### Which strain along [0001] under uniaxial stress gives AlGaIn2N4 (P3m1) the wanted volume per atom

Runs with PBEsol in VASP were used to locate the strain along [0001] under uniaxial stress at which the volume per atom of AlGaIn2N4 (P3m1) equals 13.08 Å³ to within 0.02 Å³. The set of possible settings is fixed: -2.4, -1.2, 0, +1.2 and +2.4 %.

I started at 0 %, which gives 13.16 Å³. So far the value is too high. The next setting follows from the fact that stretching a crystal usually gives it more volume, which points to -2.4 %. Its result is 13.02 Å³.

A straight line through the last two runs reaches the target at about -1.4 %. The nearest available setting is -1.2 %, which gives 13.09 Å³. With this result inside the tolerance, the search is complete after three runs.

Here are all the runs described above, in the order they were made:

| strain (%) | volume per atom (Å³) |
|---|---|
| 0 | 13.16 |
| -2.4 | 13.02 |
| -1.2 | 13.09 |